Target: a shear modulus of 94.23 GPa within 3.00 GPa. Candidates: 13 crystals that contain tin. Calculations: MACE-MPA-0+D3(BJ), MACE 0.3.16, one at a time. Formation energy of the candidates, from earlier calculations:

| candidate | formation energy (eV/atom) |
|---|---|
| BaSrZrSnO6 (P4/mmm) | -2.96 |
| BaSrTiSnO6 (I-4) | -2.91 |
| Sn6Se11S (Cm) | -0.42 |
| BaSn2PbO6 (Pmm2) | -2.05 |
| ZnSnSbP (I2_12_12_1) | -0.03 |
| Sn4TeSeS6 (R3m) | -0.47 |
| SiGeSn2O8 (I-4) | -2.06 |
| ZrSnS4 (P2/m) | -1.05 |
| TiNiSn (half-Heusler) | -0.55 |
| CaSn3Se4 (Pm-3m) | -0.90 |
| ZrSn3S8 (P2/m) | -0.80 |
| SiGeSn2O8 (P-1) | -2.11 |
| Si2Ge3SnN8 (Pm) | -0.48 |

Among crystals that contain tin, a higher formation energy has mostly gone with a lower shear modulus in earlier results. The choice of candidate follows this trend.

1. First, ZrSn3S8. Result: 25.34 GPa.
2. Too low, so a crystal with a lower formation energy is next: BaSrTiSnO6, with formation energy -2.91 eV/atom. It gives 93.21 GPa.

This crystal is the one sought, and the search ends.